Our task is to find the share of B replaced by Al for which the band gap of BN (single layer) comes to 3.18 eV, allowing a deviation of 0.06 eV. The calculations are done with LDA in VASP. Keep in mind that the search is limited to the settings 0, 25, 50, 75 and 100 %, because runs can only be carried out at these.

At 50 %, the starting point, the calculation yields 3.31 eV. The value is above the target. With only one point we cannot yet say in which direction to move, so we try 75 % next and get 3.03 eV. Here the search stops without success. Settings 50 % and 75 % sit next to each other, and their results fall on either side of 3.18 eV, but neither is close enough. The nearer one is 50 %, which gave 3.31 eV. Drawing a straight line between the two results puts the target at roughly 62 %.